# Control of the biaxial strain in the (001) plane to set the strain normal to the plane of Hf3Nb5N8 (Fmm2)

For Hf3Nb5N8 (Fmm2), the biaxial strain in the (001) plane required for a strain normal to the plane of -1.591 % within 0.200 % is located by successive MACE-MPA-0 runs in MACE. Calculations are available only at the following settings: -3, -1.5, +1.5 and +3 %.

The first run, at -3 %, gives 2.481 %. It is known that a crystal that is stretched in a plane usually gets thinner across it. As the value so far is too high, the search moves to -1.5 %, which gives 1.192 %. From a straight line through the last two runs, the target lies at about +1.7 %. The run at +1.5 %, the closest available setting, gives -1.110 %. The last step moved toward the target but not far enough. The next run, at +3 %, gives -2.124 %. No setting meets the tolerance. The target of -1.591 % lies between the results for +1.5 % and +3 %, which are neighbouring settings, but neither result is close enough. The closest is +1.5 %, at -1.110 %. Linear interpolation between the two places the target at about +2.2 %.